This report tracks a search for the biaxial strain in the (001) plane that brings the mean nearest-neighbour distance of NiSi3P4 (I-42m) to 2.151 Å within 0.001 Å, using LDA in CP2K. Calculations can be run at -4.5, -3, -1.5 and 0 % and at no other settings.

At 0 %, the first run gives 2.171 Å.

So far the result is too high, and stretching a crystal usually moves its atoms apart. The search therefore moves to -3 %, giving 2.151 Å.

This is close enough to the target, and the search ends after two runs.